Which of 11 crystals that contain titanium has a transverse speed of sound of 4.37 km/s, within 0.08 km/s? The transverse speed of sound is calculated with PET-OMat-S in UPET, one candidate at a time.

Earlier calculations give the volume per atom of each candidate:

\begin{tabular}{lrr}
\hline
candidate & structure & volume per atom (Å³) \\
\hline
Ti3Ta2VN6 & Amm2 & 9.825 \\
ZrTiTa2Si4 & Pmmm & 16.155 \\
TiMnAlPt & F-43m & 13.709 \\
ZrTi3Si4Ge4 & C222 & 15.809 \\
ZrTiC2 & P4/nmm & 11.749 \\
HfTi2Ni2Si3 & Pm & 14.678 \\
TiMnCo4Sn2 & P4/nmm & 13.788 \\
TiAl2Co2 & I4/mmm & 13.421 \\
ZrTi2N3 & C2/c & 10.538 \\
Ti2VSiC4 & P3m1 & 12.118 \\
Zr2TiN3 & P2/m & 11.377 \\
\hline
\end{tabular}

The search is guided by earlier results for crystals that contain titanium, in which a larger volume per atom mostly came with a lower transverse speed of sound.

Run 1: ZrTiC2, with a transverse speed of sound of 5.25 km/s.

The result exceeds the target. Next comes TiMnCo4Sn2, whose volume per atom is larger at 13.788 Å³. Result: 3.07 km/s.

Fitting a straight line to the last two points places the target near a volume per atom of 12.572 Å³. Ti2VSiC4, with 12.118 Å³, is nearest among those left and yields 4.10 km/s.

Total: three runs. Expected volume per atom of the wanted crystal, from the data and the guiding rule: 11.749 Å³ to 12.118 Å³. No untried candidate lies within these bounds, so the search closes here. The closest result was that of Ti2VSiC4, with 4.10 km/s.